Calculations with PBEsol, run in VASP 6.6.1, were set up to find the share of Na replaced by Li at which the lattice parameter a of Na (hcp) reached 3.7210 Å, give or take 0.0300 Å. Only a fixed set of settings was available for the simulations: 0, 33.3, 83.3 and 100 %.

At 83.3 %, the starting point, the result was 3.1968 Å. That was too low, and a single run could not show which way to go, so a second run followed at 100 %. It gave 3.0519 Å. According to a linear estimate from the last two points, the target lay at about 23 %. The run at 33.3 %, the nearest setting, gave 3.5534 Å. A linear estimate from the last two runs put the target near 11 %, so the run was made at 0 %, the closest setting available. It gave 3.7161 Å. This result fell within the tolerance, so no further runs were needed. In all, the search took four runs.